**Search among crystals that contain copper for a target maximum zone-centre phonon frequency without LO shift**

This entry searches 9 crystals that contain copper for a maximum zone-centre phonon frequency without LO shift of 361 cm⁻¹ within 20 cm⁻¹. Each candidate is calculated in turn with MACE-MPA-0 in MACE.

Known values of mean atomic mass for all candidates:

| candidate | structure | mean atomic mass (u) |
|---|---|---|
| CoCuPd | P3m1 | 76.30 |
| LiCuOs2O6 | R32 | 54.69 |
| Li3Cu5O4 | C2 | 33.55 |
| AlCu2Pt | I-4m2 | 87.29 |
| CaCuSeO | Pmmm | 49.65 |
| LiCu7O4 | C2/m | 42.98 |
| Al8Cu2PtRh | C222 | 53.41 |
| CoCu | WC type | 61.24 |
| Al3NiCuRh | Amm2 | 51.02 |

Within crystals that contain copper, earlier data link a higher mean atomic mass with a lower maximum zone-centre phonon frequency without LO shift in most cases. This guides the choice, and the rule is not applied beyond crystals that contain copper. First candidate: CoCuPd, giving 237 cm⁻¹. This is too low, so a crystal with a lower mean atomic mass is next: CoCu, with 61.24 u. It gives 245 cm⁻¹. Below target, so a lower mean atomic mass is needed. Al3NiCuRh, at 51.02 u, gives 352 cm⁻¹. With 352 cm⁻¹, Al3NiCuRh meets the target of 361 cm⁻¹.